We search 13 films with (100) faces for a surface energy of 2.6 J/m², within 0.1 J/m², calculating one candidate at a time with r2SCAN in VASP. Earlier calculations already give the mean nearest-neighbour distance of each candidate, so we list them here.

```
candidate        crystal structure    film  mean nearest-neighbour distance (Å)
TaAs2(100)                    C2/m  16.2 Å                                2.603
SiO2(100)                 P4_12_12  10.1 Å                                1.575
Al2Ga3Sb5(100)                Imm2   4.3 Å                                2.609
AlAg3(100)                    Pmmn   4.6 Å                                2.779
CaPd2Ge2(100)               I4/mmm   8.5 Å                                2.584
In(100)                     I4/mmm  15.4 Å                                3.228
AlNi(100)                     C2/m   5.3 Å                                2.434
K2PbPCl(100)                  Cmmm   9.8 Å                                2.916
Ga2In3P5(100)                I-4m2   6.0 Å                                2.446
PdPtSi(100)                  I-4m2   8.1 Å                                2.421
TiTaSi2Ge2(100)                 C2   6.4 Å                                2.565
BaPtSi3(100)                  I4mm   8.8 Å                                2.608
Mo2SiC(100)                 Pmn2_1   7.5 Å                                2.123
```

We lean on a trend from earlier results. In films with (100) faces, the ones with a larger mean nearest-neighbour distance mostly show a lower surface energy, and that tells us where to look.

The first candidate is TiTaSi2Ge2(100), which gives 1.8 J/m². That is too low, so we pick a crystal with a smaller mean nearest-neighbour distance: Mo2SiC(100), at 2.123 Å, which gives 2.7 J/m². So this is the crystal we are looking for, and we stop after two runs.